Which of 11 films with (10-10) faces that contain indium has a surface energy of 0.7 J/m², within 0.1 J/m²? The surface energy is computed one candidate at a time with PET-OMat-S in UPET. The mean nearest-neighbour distance of every candidate is already known from previous calculations:

| candidate | crystal structure | film | mean nearest-neighbour distance (Å) |
|---|---|---|---|
| InAg3(10-10) | P-3m1 | 5.2 Å | 2.85 |
| InNi3(10-10) | P6_3/mmc | 9.1 Å | 2.49 |
| Al2InN3(10-10) | P-3m1 | 13.1 Å | 1.98 |
| Sc2InN3(10-10) | P-3m1 | 8.5 Å | 2.10 |
| InAs(10-10) | wurtzite | 14.9 Å | 2.66 |
| In3Ag2(10-10) | P-3m1 | 8.3 Å | 2.87 |
| MnInCu4(10-10) | P6_3mc | 12.7 Å | 2.55 |
| ThInNi(10-10) | P-62m | 12.5 Å | 2.80 |
| Mg5In(10-10) | P-62m | 14.4 Å | 3.11 |
| Ga5InN6(10-10) | P31m | 9.7 Å | 1.93 |
| InP(10-10) | wurtzite | 14.6 Å | 2.55 |

Going by past results for films with (10-10) faces that contain indium, those with a larger mean nearest-neighbour distance mostly show a lower surface energy, and the candidate is chosen accordingly.

First candidate Sc2InN3(10-10), result 2.6 J/m². Above the target. A larger mean nearest-neighbour distance is tried with Mg5In(10-10) (3.11 Å), which gives 0.7 J/m². It matches 0.7 J/m², which ends the search after two runs.